This workflow looks for the biaxial strain in the (010) plane that brings the minimum direct gap of Li3PO4 (Pnma) to 5.575 eV, allowing a deviation of 0.010 eV, and answers the question with PBEsol calculations in VASP. Calculations are limited to a fixed set of settings, namely 0, +1, +2 and +3 %.

Starting at 0 %, the workflow obtains 5.842 eV.
With the starting setting at the edge of what is available and its result above the target, the search can only proceed in one direction. It moves to +2 %, where the calculation returns 5.666 eV.
A linear estimate based on the last two runs gives about +3.0 %, and the run at the nearest available setting, +3 %, results in 5.575 eV.
This meets the target of 5.575 eV: at +3 % the value is 5.575 eV, after three runs in total.